### The band gap of crystals of four elements: a targeted search

The aim is to find, among 12 crystals of four elements, a crystal whose band gap is 1.67 eV to within 0.10 eV. Candidates were calculated one after another using PBE in Quantum ESPRESSO.

The table below gives, for each candidate, the formation energy obtained in earlier calculations.

```
candidate    structure  formation energy (eV/atom)
Li2TaSbO6         P4/m                       -2.03
GaInTeS             C2                       -0.35
Al2GaIn2N5          Cm                       -0.56
YScIn2N4          C2/m                       -0.73
Nb2VCN2          P-3m1                       -0.85
Cs2GaAgF6        Fm-3m                       -2.43
TiMn2BiO6           R3                       -1.85
AlGa4InSb6          Cm                       -0.15
Mg2Zn3Te4Se        R3m                       -0.64
LaAgPbSb        P4/nmm                       -0.50
CsAlSiO4          P6_3                       -2.76
CsRbTeBr6        F-43m                       -1.18
```

Earlier results for crystals of four elements show that those with a higher formation energy mostly have a smaller band gap. This tendency guides the choice of the next candidate.

The first candidate is GaInTeS, whose band gap comes out as 0.66 eV. The next candidate is Nb2VCN2, selected for its lower formation energy of -0.85 eV/atom, since the previous value was too low. Its result is 0.00 eV. Against the rule of thumb, Nb2VCN2 takes the result further from the target. This indicates that the formation energy does not account for everything, and the search is continued. As the result falls short of the target, the search moves to a lower formation energy. The next candidate, TiMn2BiO6 (-1.85 eV/atom), yields 0.00 eV. As the result falls short of the target, the search moves to a lower formation energy. The next candidate, CsAlSiO4 (-2.76 eV/atom), yields 4.70 eV. Linear estimate from the last two results: a formation energy of about -2.17 eV/atom. The closest remaining candidate is Li2TaSbO6, at -2.03 eV/atom. It gives 1.67 eV. Since the value is within the tolerance, this crystal is identified as the one sought, and no further candidates need to be examined.